## Finding a crystal with a chosen effective hole mass among crystals that contain tantalum

Which of 10 crystals that contain tantalum has an effective hole mass of 0.4 mₑ, within 0.1 mₑ? To find out, I calculated the effective hole mass with PBEsol in Quantum ESPRESSO for one candidate after another. Each candidate's minimum direct gap is known from earlier calculations and is given in the following table.

```
candidate   structure  minimum direct gap (eV)
TaSbO5           P2/m                    1.534
YTaO4            P2_1                    3.323
LiTaSe3           R3c                    0.707
BaLi2Ta2O7     I4/mmm                    2.549
RbTaN2           R-3m                    1.678
Ba2LaTaO6         R-3                    3.854
Li2TaNbO6        Amm2                    3.457
SrHfTa2O8          Cm                    3.528
LiTaTe2      P6_3/mmc                    0.954
LiTaO3           R-3c                    3.358
```

Earlier results show that, among crystals that contain tantalum, a larger minimum direct gap mostly goes with a larger effective hole mass. This guided which candidate I tried next.

For the first candidate, Ba2LaTaO6, I obtained 1.5 mₑ. That is too high, so I moved to a crystal with a smaller minimum direct gap: BaLi2Ta2O7, at 2.549 eV. It gave 1.4 mₑ. Too high. I picked TaSbO5 next, with a smaller minimum direct gap of 1.534 eV, and obtained 1.6 mₑ. Here TaSbO5 went the wrong way, contrary to the rule of thumb. Clearly more than the minimum direct gap matters, and I went on from there. To bring the value down, I turned to a crystal with a smaller minimum direct gap. That was LiTaSe3, at 0.707 eV, which gave 0.3 mₑ. This crystal is the one I was looking for, so the search ends here.